## A crystal of specified Debye temperature from crystals that contain yttrium

PET-OMAD-S calculations in UPET, one candidate at a time, seek a Debye temperature of 809 K (within 20 K) among 12 crystals that contain yttrium.

Earlier calculations provide the mean nearest-neighbour distance of every candidate, listed below.

```
candidate,structure,mean nearest-neighbour distance (Å)
Y6ScGaN8,C2/m,2.34
Y2MgSe4,spinel,2.66
Y2TlAg,Heusler,3.17
Y3ZnTl2,P-3m1,3.13
YScGaN3,P3m1,2.24
YVAl6,Cmmm,2.74
YSc2Al3N6,P3m1,2.14
YSc3Cu4,Im-3m,2.83
Y3Sc2Al3N8,Cm,2.18
YAl2InN4,P2/m,2.14
Lu2YB6,R-3m,2.10
YSc2AlN4,P4/mmm,2.09
```

The choice is guided by earlier results for crystals that contain yttrium: where the mean nearest-neighbour distance is larger, the Debye temperature is mostly lower.

For YScGaN3, the first candidate, the Debye temperature is 516 K.

The result is too low, so YSc2AlN4 follows, with a smaller mean nearest-neighbour distance of 2.09 Å. It yields 800 K.

This crystal meets the target 809 K within the tolerance and ends the search after two runs.